Which of 10 crystals that contain cadmium has a density of states near the Fermi level of 0.53 states/eV per atom, within 0.01 states/eV per atom? The density of states near the Fermi level is calculated with LDA in Elk, one candidate at a time. Structural relaxation used a different method, r2SCAN.

Already available for all candidates is the mean atomic mass:

| candidate | mean atomic mass (u) |
|---|---|
| Cd4Te3S (Pm-3m) | 108.1 |
| YCdAu2 (Heusler) | 148.8 |
| CdO (rock salt) | 64.2 |
| LiCd2P2 (I4/mmm) | 58.7 |
| Zn2CdCu (P4/mmm) | 76.7 |
| ZnCdO2 (P4/mmm) | 52.4 |
| Cd2SeS (R-3m) | 84.0 |
| CdGeN2 (R-3m) | 53.3 |
| CdH2 (fluorite) | 38.1 |
| Cd3P2 (P-3m1) | 79.8 |

Earlier results show a pattern for crystals that contain cadmium. Those with a higher mean atomic mass mostly also have a higher density of states near the Fermi level, which guides the next pick. Cd2SeS is run first and yields 0.28 states/eV per atom. Too low, so next is YCdAu2, with its higher mean atomic mass (148.8 u). It comes out at 0.53 states/eV per atom. This is the crystal the search was for, and no further candidate is checked.